## Finding the biaxial strain in the (110) plane at which TiRu (CsCl type) reaches a target maximum zone-centre phonon frequency without LO shift

Calculations with PBEsol in VASP 6.6.1 were used to determine the biaxial strain in the (110) plane at which TiRu (CsCl type) attains a maximum zone-centre phonon frequency without LO shift of 246.5 cm⁻¹, within 2.0 cm⁻¹. Within this study, runs can be made at -1.6, -0.8, 0, +0.8 and +1.6 % and at no other setting.

A first calculation at -1.6 % results in 250.1 cm⁻¹. 0 % was tried next, because the first run, made at the end of the range of settings, gave a value that was too high and left candidates on one side only. It gave 231.7 cm⁻¹. Bracketed between -1.6 % and 0 %, the target was approached with a run at -0.8 %, which gives 240.7 cm⁻¹. Neither -1.6 % nor -0.8 %, which are neighbouring settings, gives a result within the tolerance, although the target of 246.5 cm⁻¹ lies between their values. The closest result is that of -1.6 %, namely 250.1 cm⁻¹. A linear estimate between the two points gives about -1.29 %.